Target: a minimum direct gap of 2.179 eV for Si2GeSnO8 (Pm), within 0.030 eV, reached by adjusting the biaxial strain in the (001) plane. Each run is a PBEsol calculation in GPAW 26.7.0. Runs are restricted to the settings -2, -1, 0, +1 and +2 %.

The first run is made at −2 %. Result: 2.577 eV. The result from the first run, made at one end of the settings, is too high. The search is thus confined to one side, and 0 % follows. The value obtained is 2.286 eV. A straight line through the two latest results meets the target at about +0.7 %. The setting +1 % is taken as nearest and gives 2.165 eV. With this, the target of 2.179 eV is matched within the tolerance. The search ends here.